Finding the share of P replaced by Sb that gives InP (zinc blende) a chosen heat capacity at 300 K

Here we search for the share of P replaced by Sb that gives InP (zinc blende) a heat capacity at 300 K of 24.12 J/(K·mol of atoms), to within 0.08 J/(K·mol of atoms). The calculations are done with PET-OMAD-S, using UPET 0.3.1. We cannot choose any setting we like here. The only ones we can run are 0, 25, 50, 75 and 100 %.

The first run, at 0 %, gives 22.63 J/(K·mol of atoms). With 25 %, the next run gives 23.22 J/(K·mol of atoms). We chose this setting because the first run, made at one end of the range, gave a value that was too low, which leaves only the settings on one side. We moved in the right direction, but not far enough. So we go on to 75 % and get 23.95 J/(K·mol of atoms). The last step went the right way but not far enough, so the next run is at 100 %, further on. It gives 24.17 J/(K·mol of atoms). This is within the tolerance, so we stop. In total the search needed four runs. If we want exactly 24.12 J/(K·mol of atoms), interpolating between the runs gives a setting of about 94.3 %.